The search looks among 16 crystals of space group Pm that contain sulfur for one with a formation energy of -0.388 eV/atom, within 0.050 eV/atom. Each candidate is calculated in turn with PBEsol in VASP.

Each candidate's mean atomic mass is known beforehand, as listed below.

```
candidate	mean atomic mass (u)
Ga2In2SeS3	68
Mg2ZnCdS2O2	40
MgCd5Se3S3	77
Mg3ZnSeS3	39
Zn2Hg4Te3S3	118
Cd4Hg4SeS7	97
Mg2BeCd2HgS6	56
ZnSnS2	62
TaNbW2S8	75
Ba4Ge2TeSe4S3	88
Mg6TeSe3S2	48
Cu4BiP3S4	57
Zn3HgSeS3	71
MgZnCd2S4	55
SbAsTe2S	97
CuSbS2O8	31
```

Earlier results for crystals of space group Pm that contain sulfur show that those with a higher mean atomic mass mostly have a higher formation energy. This trend guided the choice of candidates.

1. The first candidate is Zn2Hg4Te3S3. Its formation energy is -0.249 eV/atom.
2. The result is above the target. So the next candidate has a lower mean atomic mass: Cd4Hg4SeS7, at 97 u. It gives -0.391 eV/atom.

This crystal is therefore the one sought.